# Finding the strain along [100] under uniaxial stress that gives Mn2AlB2 (Cmmm) the wanted volume per atom

I searched for the strain along [100] under uniaxial stress that gave Mn2AlB2 (Cmmm) a volume per atom of 9.17 Å³ within 0.01 Å³, calculating each setting with CHGNet 0.3.0 in the chgnet package. Only the settings -2.4, -1.2, 0, +1.2 and +2.4 % were available for runs, so I could not check anything in between.

Starting at 0 %, I got 9.26 Å³.

Since stretching a crystal usually gives it more volume and the current value was too high, the next run went to −2.4 %. That run gave 9.17 Å³.

Since that was close enough to 9.17 Å³, no further runs were needed.